**Picking a crystal by effective hole mass among crystals of four elements**

The question is which of 12 crystals of four elements has an effective hole mass of 1.45 mₑ, within 0.05 mₑ. I calculated the effective hole mass with PBE+D3(BJ) in VASP, one candidate at a time.

The table below lists the minimum direct gap of each candidate, as known from earlier calculations.

```
candidate    structure  minimum direct gap (eV)
ZrHfSi2O8         Pmm2                      3.0
ZrHf3Se2S6          Pm                      0.7
Na2Tl2Br2O      I4/mmm                      0.7
Zn2CdSnO4         Imm2                      1.1
ZnCdSeS           P3m1                      0.6
Ga2B4P3N3         Amm2                      1.2
Bi2S2ICl        Pmn2_1                      1.9
Mo4TeSe4S3          Pm                      1.1
LuAgTeSe           R3m                      1.8
LiPNF              R3m                      2.2
Bi2PICl2        Pmn2_1                      1.1
Ca3Ga2Cl2O5     I4/mmm                      3.4
```

Earlier results for crystals of four elements show that a larger minimum direct gap mostly goes with a larger effective hole mass, so that's a useful guide for picking the next candidate.

The first calculation is for LuAgTeSe. It gives 0.23 mₑ.

Too low. Moving to a larger minimum direct gap, the next candidate is Ca3Ga2Cl2O5 (3.4 eV), which gives 1.43 mₑ.

This crystal fits 1.45 mₑ, which means the search is over after two runs.